Among 10 crystals of space group I-4, I searched for one with a band gap of 6.232 eV, to within 0.200 eV, calculating candidates one by one with HSE06@PBE in GPAW 26.7.0. Before these calculations I relaxed the structures with PBE.

I already have the mean atomic mass for all candidates, as follows.

```
candidate   mean atomic mass (u)
GaInHgTe4                    128
BeSO4                         18
Ag2GePbSe4                   101
BeCdSn2P4                     60
AlGaAg2S4                     55
In5AsP4                       77
MgZnCd2Te4                   103
Al4GaAs5                      55
CsP4F13                       28
CsLiWO4                       55
```

In earlier results for crystals of space group I-4, the mean atomic mass and the band gap mostly move in opposite directions, with a higher mean atomic mass usually meaning a smaller band gap. This guides my choice.

The first run, on Al4GaAs5, gives 2.145 eV.

The result is too low. Next is BeSO4, whose mean atomic mass is lower at 18 u, and it gives 8.907 eV.

Going by a straight line through the last two results, the target lies near a mean atomic mass of 33 u. The closest remaining candidate is CsP4F13, at 28 u, which gives 6.239 eV.

I stopped here, since this crystal fits the target of 6.232 eV.